Exercise: at which share of Zn replaced by Mg does the mean nearest-neighbour distance of ZnS (wurtzite) reach 2.4330 Å, within 0.0050 Å? We answer this with calculations using MACE-MPA-0 in MACE. The allowed settings are 0, 12.5, 50, 87.5 and 100 %. We cannot run a calculation at any other setting.

At 12.5 %, the first calculation gives 2.3640 Å.

The value falls short of the target. A second point is needed to see the trend. At 50 % we get 2.3876 Å.

The direction was right. The step was too small. A run at 87.5 % gives 2.4322 Å.

The result lies within the tolerance. We are done after three runs.